**Setting the strain normal to the plane of Al3InO6 (R3) by biaxial strain in the (10-10) plane**

Target: a strain normal to the plane of −0.533 % for Al3InO6 (R3), to within 0.100 %, by varying the biaxial strain in the (10-10) plane. Calculations were done with PBE in VASP 6.6.1. Calculations can only be run at the following settings: -1.5, -0.75, +0.75 and +1.5 %.

Starting at −0.75 %, we obtain 0.495 %. So far the result is too high, and a crystal that is stretched in a plane usually gets thinner across it. That points to +0.75 %, which gives −0.488 %. That is within the tolerance of the target, so the search stops here.